Calculations with PET-OMat-S in UPET 0.3.1 were made for one candidate after another, to find among 13 crystals that contain oxygen one with a density of 2.910 g/cm³ within 0.100 g/cm³. For all candidates, the mean atomic mass had been known in advance:

| candidate | structure | mean atomic mass (u) |
|---|---|---|
| Fe2PO5 | I4_1/amd | 27.8 |
| Hf2GeO6 | C222 | 58.4 |
| BiO2 | I4_1/amd | 80.3 |
| Nb2RuWO8 | Cmm2 | 49.9 |
| MgBe3O4 | I-42m | 14.4 |
| Zn2GaIn3O8 | R-3m | 48.1 |
| SrFeO3 | cubic perovskite | 38.3 |
| TaBi2SbO10 | P4mm | 62.9 |
| Au2O3 | Fdd2 | 88.4 |
| Al2O3 | Cmcm | 20.4 |
| Ba2SrTi3O9 | P4/mmm | 43.3 |
| SrZrVPbO6 | F-43m | 53.3 |
| Li2Co3SbO8 | R-3m | 31.5 |

For crystals that contain oxygen, earlier results showed that the density was mostly higher where the mean atomic mass was higher. The search made use of this. The search started with Al2O3, for which the result was 4.010 g/cm³. This was too high, so a crystal with a lower mean atomic mass came next: MgBe3O4, with 14.4 u. It gave 2.931 g/cm³. With this result, the crystal that had been sought was found after two runs.